We have 8 crystals that contain nitrogen and want one with a band gap of 4.191 eV, allowing 0.070 eV. Calculations with PBE0@PBE in GPAW are made for one candidate at a time. The crystal structures used here had been relaxed beforehand with r2SCAN+rVV10.

The following table gives the mean atomic mass of all candidates, known before the search begins.

```
candidate	mean atomic mass (u)
GaBN2 (P-62m)	27
GaBN2 (Pmma)	27
InBN2 (Aem2)	38
AlBN2 (Pmma)	16
GaBN2 (Pmm2)	27
AlB2N3 (Fmm2)	15
InBN2 (P-62m)	38
AlBN2 (Aem2)	16
```

We let earlier results for crystals that contain nitrogen guide the choice. In those, a higher mean atomic mass mostly came with a smaller band gap.

Our first candidate, InBN2 (Aem2), has a band gap of 2.736 eV. This is too low, so we turn to a crystal with a lower mean atomic mass: AlBN2 (Aem2), whose mean atomic mass is 16 u. It gives 4.174 eV. This crystal meets the requirement, which completes the search.